Search among crystals that contain sodium for a target transverse speed of sound

The question was which of 14 crystals that contain sodium has a transverse speed of sound of 6.631 km/s, within 0.070 km/s. We calculated the transverse speed of sound for one candidate at a time with PET-OMAD-S in UPET.

We used the known mean atomic mass of the candidates, listed here.

```
candidate	structure	mean atomic mass (u)
KNa3I4	Pm-3m	76.96
Na4TlBrCl4	R-3m	51.80
NaC8	Fddd	13.23
Na8MgIn3Pb4	P-6m2	86.34
NaAlSi	P4/nmm	26.02
Na3ScIn2S6	C2/m	44.66
NaLiSc2Te4	P4/mmm	78.78
NaLi2AgS2	P-4m2	34.81
Na2Nb3TeS6	P-62m	53.72
Na2S	antifluorite	26.01
NaTl2RhF6	Fm-3m	64.86
Na7LiS4	P-43m	24.68
BaNaAs	P-6m2	78.41
Na2Li4HgPb	P4/mmm	60.19
```

For crystals that contain sodium, earlier results indicated that the transverse speed of sound is mostly lower where the mean atomic mass is higher. The choice was guided by this. For NaTl2RhF6, the first candidate, the result was 1.599 km/s. Too low. The next candidate, NaC8, had a lower mean atomic mass of 13.23 u and came out at 6.618 km/s. This was the crystal we were looking for, so the search ended after two runs.